We want to find the biaxial strain in the (0001) plane at which the mean nearest-neighbour distance of Ti3SiC2 (P6_3/mmc) reaches 2.205 Å, within 0.001 Å. To answer this, we run PBEsol calculations in VASP. We are restricted here to a fixed set of settings, namely 0, +0.8, +1.6 and +2.4 %.

We start with 0 % and obtain 2.191 Å. The result is too low. Physics helps with the next choice here: stretching a crystal usually moves its atoms apart. Following this, we move to +0.8 %, which gives 2.198 Å. Fitting a straight line to the last two points, we expect the target at roughly +1.60 %. The closest available choice, +1.6 %, yields 2.205 Å. The result is within the tolerance of the target value, so no further runs are needed. In total the search took three runs.